# Identification of a crystal with a specified mean nearest-neighbour distance among crystals of the CsCl type

For 13 crystals of the CsCl type, the task is to find one whose mean nearest-neighbour distance equals 2.45 Å within 0.05 Å, by calculating the mean nearest-neighbour distance of single candidates in Quantum ESPRESSO 7.5 with AM05.

The mean atomic mass is known for all candidates, as shown in the table.

```
candidate  mean atomic mass (u)
AlNi                       42.8
MgAu                      110.6
YMg                        56.6
MnZn                       60.2
LaMg                       81.6
CsCl                       84.2
LiAu                      102.0
TiRh                       75.4
CsI                       129.9
YZn                        77.1
CsBr                      106.4
TiCo                       53.4
VFe                        53.4
```

Earlier results for crystals of the CsCl type show that those with a higher mean atomic mass mostly have a larger mean nearest-neighbour distance. This is used to guide the choice of candidates.

YZn was calculated first and yielded 3.05 Å. To bring the value down, the search moved to a lower mean atomic mass: TiCo, with 53.4 u, gave 2.54 Å. Since the value was above the target, AlNi was tried next, with a lower mean atomic mass of 42.8 u. The result was 2.48 Å. With this result inside the tolerance, the search among the crystals was concluded after three runs.